The task is to find, among 12 crystals that contain nitrogen, a crystal whose Debye temperature is 249.58 K to within 10.00 K. The Debye temperature is computed with CHGNet 0.3.0 in the chgnet package, one crystal after another. The mean atomic mass is already known for every candidate and is listed below.

| candidate | structure | mean atomic mass (u) |
|---|---|---|
| CrN | rock salt | 33.0 |
| HfN | rock salt | 96.2 |
| NbN | WC type | 53.5 |
| ZnSnN2 | P3m1 | 53.0 |
| InAlN2 | P3m1 | 42.5 |
| GaInN2 | Pmn2_1 | 53.1 |
| Ta3SbN4O4 | Cm | 65.4 |
| LaN | rock salt | 76.5 |
| CrN | I4/mmm | 33.0 |
| Sc2AlN3 | Immm | 26.5 |
| Y2AlN3 | Immm | 41.1 |
| WN | wurtzite | 98.9 |

In earlier work on crystals that contain nitrogen, crystals with a higher mean atomic mass mostly had a lower Debye temperature. We rely on this trend, within crystals that contain nitrogen, to pick the next candidate.

For Sc2AlN3, the first crystal we calculate, the Debye temperature is 658.52 K. The value exceeds the target, so WN, with a higher mean atomic mass of 98.9 u, comes next and gives 245.54 K. The search ends here, since this is the crystal we wanted.